# Which crystal fits? A target density among crystals that contain molybdenum

There are 12 crystals that contain molybdenum to choose from. We look for one with a density of 6.733 g/cm³, within 0.080 g/cm³. The density is calculated with PBE+D3(BJ) in GPAW 26.7.0, one candidate at a time.

The mean atomic mass is already known for each candidate. The table lists it.

| candidate | mean atomic mass (u) |
|---|---|
| ReMoS4 (P-6m2) | 68.4 |
| MoTeSe (P-3m1) | 100.8 |
| ReMoSe2S2 (Cm) | 84.0 |
| WMoSeS3 (Cm) | 75.8 |
| TaReMo2S8 (P3m1) | 68.0 |
| TiMoN2F4 (Amm2) | 31.0 |
| MoSeS (P3m1) | 69.0 |
| HfTiMo2Te4S4 (P3m1) | 88.1 |
| VW2MoS8 (P-6m2) | 64.3 |
| TiMoSe4 (P-6m2) | 76.6 |
| TaMo3Se8 (P-6m2) | 91.7 |
| WMo3S8 (Pm) | 60.7 |

Among crystals that contain molybdenum, a higher mean atomic mass mostly goes with a higher density. This is known from earlier results. It guides the choice of candidates.

The first candidate is WMoSeS3. Its density comes out as 7.029 g/cm³. The result is above the target. The next candidate should have a lower mean atomic mass. We take ReMoS4, whose mean atomic mass is 68.4 u. It gives 6.704 g/cm³. The value agrees with 6.733 g/cm³ within the tolerance. So this crystal is the one we wanted.